Target: an effective hole mass of 1.029 mₑ for Al2O3 (R-3c), give or take 0.007 mₑ. The setting to find is the strain along [11-20] under uniaxial stress. Calculations are done with SCAN+rVV10 in VASP 6.6.1. All structures were first relaxed with HSE06. The calculations here then started from them. The available settings are -0.8, 0, +0.8 and +1.6 %. There are no runs at any other setting.

The first calculation, at 0 %, yields 1.077 mₑ. That is too high, and one run does not tell us which way to go. So a second run at −0.8 %: it gives 2.646 mₑ. That took us further off. On the other side, at +0.8 %, the result is 1.034 mₑ. That meets the target of 1.029 mₑ within the tolerance, which ends the search.